At which biaxial strain in its plane does the electron affinity of Bi2S3 (single layer) come to 5.24 eV, within 0.02 eV? Runs with PBE+D3 in PySCF were made to find out. Before these calculations, the structures had been relaxed with PBEsol. Only the settings 0, +1.2, +2.4 and +3.6 % were available for the runs.

At +3.6 %, the first run gave 5.69 eV. With the first run already at the end of the available settings and its result too high, only one side was left to search. The run at +1.2 % followed and gave 5.40 eV. From the last two runs, a linear estimate pointed to about -0.1 %. At 0 %, the nearest setting available, the result was 5.24 eV. This was within the tolerance, and the search ended after three runs.